Using N12 in VASP, I calculate the volume per atom of 11 crystals that contain indium one by one until one comes to 15.0 Å³, within 0.6 Å³. The mean atomic mass is known for all candidates. The table below shows it.

| candidate | structure | mean atomic mass (u) |
|---|---|---|
| CaMgInAgSe4 | I-4 | 75.37 |
| Ga2In2AsP3 | Pmm2 | 67.12 |
| In6Bi2Sb3P | Cm | 125.26 |
| InSb | Pmna | 118.29 |
| AlGaInAs3 | P3m1 | 72.72 |
| In6Sb3PN2 | Cm | 92.77 |
| InCuSe2 | I-42d | 84.08 |
| InNi2Cu | I4/mmm | 73.94 |
| Ga2In2Sb3As | Pmm2 | 101.16 |
| AlGaInSb3 | P3m1 | 96.13 |
| InAuO2 | P6_3/mmc | 85.95 |

To pick candidates, I rely on what earlier results show for crystals that contain indium: those with a higher mean atomic mass mostly have a larger volume per atom. Starting with InSb, I find 26.9 Å³. Since the value is too high, I move to InAuO2, whose mean atomic mass is lower at 85.95 u. The result is 14.6 Å³. With this result I have found the crystal I was looking for.